Selection of a crystal by estimated Vickers hardness from crystals that contain nitrogen

The search concerns 12 crystals that contain nitrogen, of which one with an estimated Vickers hardness of 8.28 GPa (within 0.80 GPa) is wanted. Each estimated Vickers hardness is calculated separately with SevenNet-l3i5 in SevenNet 0.13.0.

Earlier calculations give the following values of the volume per atom for the candidates.

```
candidate   structure  volume per atom (Å³)
AlB2N3           Imm2                   7.4
Al2Ga3InN6       P31m                  11.9
AlGa3In2N6       P3m1                  13.0
Si3Ge3N8           C2                  10.6
Ga3AlN4            Pm                  11.4
B6PN5              Cm                   6.7
GaIn3N4          P3m1                  15.0
In3AsN2          P3m1                  19.7
AlIn2P2N         Imm2                  20.0
SiGe5N8          R-3m                  10.0
AlGa2N3         I-4m2                  11.4
Ga3In2N5           C2                  13.4
```

Earlier results for crystals that contain nitrogen show that a larger volume per atom mostly goes with a lower estimated Vickers hardness. This is used to guide the choice.

1. As the first candidate, AlGa3In2N6 is calculated, and its estimated Vickers hardness comes out as 10.79 GPa.
2. As the value is too high, GaIn3N4 is calculated next, its volume per atom being larger at 15.0 Å³. The result is 8.38 GPa.

GaIn3N4 meets the target with 8.38 GPa, after two runs.